This section follows a search for the share of Ga replaced by In that brings the bulk modulus of GaN (zinc blende) to 135.93 GPa, with a tolerance of 2.00 GPa, based on PBE runs in VASP. Runs are available at 0, 25, 50 and 75 % and at no other settings, which means the setting in question can only be one of these.

A first calculation at 25 % yields 155.19 GPa. Being too high, this value calls for a second run to settle the direction, made at 75 % and giving 131.25 GPa.

With the target enclosed by the runs at 25 % and 75 %, the calculation is repeated at 50 %, in between, yielding 142.03 GPa. The settings 50 % and 75 % sit next to each other and their results enclose 135.93 GPa, but both fall outside the tolerance. Of the two, 75 % comes closest, at 131.25 GPa. A straight line drawn between the results meets the target at roughly 64 %.